Among 12 crystals of four elements, we look for one with a maximum zone-centre phonon frequency without LO shift of 160 cm⁻¹ within 20 cm⁻¹. PBE calculations in SIESTA 5.4.2 handle one candidate after the other. The following table lists the volume per atom for each candidate, taken from earlier calculations.

| candidate | structure | volume per atom (Å³) |
|---|---|---|
| ZrNbCN | P4/mmm | 11.859 |
| MgCuNF | P3m1 | 14.082 |
| CaCdGeSe3 | P-6 | 27.747 |
| ScNbFe2Mo2 | Imm2 | 15.415 |
| CaSnBi2O6 | R-3 | 15.769 |
| WMoCO | P3m1 | 12.334 |
| Cs3Rb2I3Br2 | I4/mmm | 50.323 |
| YAlAsP | R3m | 26.835 |
| Ba2HfTiO6 | Fm-3m | 13.918 |
| MgZnCd2Te4 | Cm | 33.737 |
| Al4NiCu2Pt | Pmmm | 13.352 |
| ZrTaCN | P4/mmm | 11.812 |

This trend holds for crystals of four elements in earlier results: as the volume per atom gets larger, the maximum zone-centre phonon frequency without LO shift mostly gets lower. It guides which candidate comes next. The search begins with CaSnBi2O6, which gives 585 cm⁻¹. Since the value is too high, we move to a larger volume per atom and calculate CaCdGeSe3 (27.747 Å³), which yields 173 cm⁻¹. That matches the target of 160 cm⁻¹ within the tolerance, and the search ends after two runs.